**The biaxial strain in the (001) plane at which Ba3HfSn2O9 (P4/mmm) reaches the wanted volume per atom**

We looked for the biaxial strain in the (001) plane that brings the volume per atom of Ba3HfSn2O9 (P4/mmm) to 14.16 Å³, with a tolerance of 0.04 Å³, using r2SCAN in VASP 6.6.1. The calculations could be done at -3, -2, -1 and 0 % only.

At −1 %, the result is 14.04 Å³. So far the value is too low. We know that stretching a crystal usually gives it more volume, so the next step was 0 %, which gave 14.24 Å³. Neither −1 % nor 0 % gets within the tolerance of the target, even though 14.16 Å³ lies between their results and no setting lies between them. The best we have is 0 % at 14.24 Å³. Interpolating linearly gives an estimate of about −0.4 %.